Biaxial strain in the (100) plane as a means of setting the strain normal to the plane of Ga2SbAs (Pmm2)

For Ga2SbAs (Pmm2), the biaxial strain in the (100) plane is sought that yields a strain normal to the plane of 0.94 %, with a tolerance of 0.20 %. Answers are obtained from MACE-MPA-0 calculations carried out with MACE. Runs could be performed exclusively at -2.4, -1.2, +1.2 and +2.4 %, and no intermediate settings were considered.

A first calculation is made at +1.2 %, giving −0.75 %. The value obtained so far is too low. Since a crystal that is stretched in a plane usually gets thinner across it, the next run used −1.2 %, which gave 0.83 %. At −1.2 %, the result of 0.83 % satisfies the target of 0.94 %, concluding the search after two runs.